### Setting the lattice parameter a of ScInN2 (R3m) by adjusting the pressure

Using UPET at the PET-MAD-S 1.6 level, I search for the pressure that brings the lattice parameter a of ScInN2 (R3m) to 3.474 Å, with a tolerance of 0.004 Å. Only the settings 0, 2.5, 5 and 10 GPa could be computed, so the answer has to be chosen from among them.

My first run, at 0 GPa, gives 3.503 Å.

At this point my result was too high. It is known that pressure usually shortens the lattice parameters, so the next setting I chose was 5 GPa, and it yielded 3.464 Å.

The target lies between the results at 0 GPa and 5 GPa, so I run at 2.5 GPa next. This gives 3.482 Å.

I could not find a setting that reaches 3.474 Å within the tolerance. The neighbouring settings 2.5 GPa and 5 GPa bracket the target, yet both miss it. I report 2.5 GPa as the closest, at 3.482 Å, and a straight line between the two results crosses the target at roughly 3.6 GPa.